Tuning the minimum direct gap of AlN (wurtzite) by strain along [1-100] under uniaxial stress

The strain along [1-100] under uniaxial stress required for AlN (wurtzite) to have a minimum direct gap of 5.43 eV, within a tolerance of 0.02 eV, is found through a series of HSE06@PBE calculations in GPAW 26.7.0. The calculations start from structures that had already been relaxed with PBEsol. Runs can be carried out at -3, -1.5, 0, +1.5 and +3 %, and at no other setting.

The first run, at -1.5 %, gives 5.65 eV. The result lies above the target. Since one run alone does not indicate the direction, a second run follows at +1.5 %, giving 5.42 eV. The result therefore matches the target of 5.43 eV within the tolerance, and no further runs are needed.